**Adjustment of biaxial strain in the (0001) plane to reach a chosen phonon-limited resistivity at 300 K for PdTe2 (CdI2 type)**

The aim is to find the biaxial strain in the (0001) plane that brings the phonon-limited resistivity at 300 K of PdTe2 (CdI2 type) to 19.0 μΩ cm within 0.1 μΩ cm, using PBEsol calculations performed in the unnamed code. The available runs are restricted to the settings -0.8, 0, +0.8 and +1.6 %.

A first calculation at -0.8 % gives 17.6 μΩ cm. Because the initial run was made at the extreme setting and its value was too low, the search could continue in one direction only. At +0.8 % the value is 18.2 μΩ cm. The last step brought the result closer without reaching the target. A further step to +1.6 % gives 19.0 μΩ cm. With this result the target of 19.0 μΩ cm is met within the tolerance, and the search ends.